We search 11 crystals of space group Imm2 for a band gap of 0.49 eV, within 0.06 eV, calculating one candidate at a time with LDA in CP2K 2026.2. The table lists the formation energy of every candidate, taken from earlier calculations.

| candidate | formation energy (eV/atom) |
|---|---|
| Ca3ZnO4 | -2.70 |
| Mg3Te2Se | -0.93 |
| AlGa2SbAs2 | -0.27 |
| Ga4InP5 | -0.37 |
| Al3Sb2P | -0.31 |
| Ga5AsP4 | -0.40 |
| Al3SbP2 | -0.45 |
| SiGe5 | 0.01 |
| Al5SbAs2P2 | -0.46 |
| Al4InSbAs4 | -0.36 |
| Hg5TeSeS3 | -0.22 |

Among crystals of space group Imm2, a higher formation energy mostly goes with a smaller band gap, according to earlier results. This guides our next pick.

Our first choice, Al3Sb2P, yields 0.82 eV.

Too high. A higher formation energy should help, so we try SiGe5 (0.01 eV/atom) and get 0.49 eV.

That value matches the target, 0.49 eV, and the search ends after two runs.